Identifying a crystal with a specified elastic constant C11 among crystals that contain sulfur

The question is which of 12 crystals that contain sulfur has an elastic constant C11 within 1.00 GPa of 66.74 GPa. PET-OMat-S calculations in UPET 0.3.1 are done for one candidate at a time.

The table below lists the volume per atom of each candidate, taken from earlier calculations.

| candidate | volume per atom (Å³) |
|---|---|
| Mg6TeSeS4 (P3m1) | 25.4 |
| Lu3Sc5S (P-62m) | 24.1 |
| PbSnS2 (R-3m) | 26.0 |
| Hg5TeSe2S2 (R3m) | 30.4 |
| LiLu4ScS8 (F-43m) | 23.8 |
| KLaTeS (R3m) | 34.2 |
| CuPb2S3 (P-6) | 29.1 |
| Sr2MnS4 (I4/mmm) | 22.9 |
| ZnIn2S4 (P-42m) | 24.8 |
| VIn2CS (P-6m2) | 19.3 |
| CdHgSeS (P3m1) | 28.4 |
| Cd4HgSe4S (R3m) | 29.3 |

Among crystals that contain sulfur, a larger volume per atom has mostly gone together with a lower elastic constant C11 in earlier results, and the choice was made accordingly.

The search begins with Hg5TeSe2S2, which gives 59.78 GPa. The result is too low, so a crystal with a smaller volume per atom is chosen next: CuPb2S3, with 29.1 Å³. It gives 64.94 GPa. A straight line through the last two results puts the target at a volume per atom of about 28.6 Å³. Of the candidates left, CdHgSeS comes nearest, with 28.4 Å³, and it gives 66.94 GPa. Since the result agrees with 66.74 GPa, this crystal is the one that was looked for.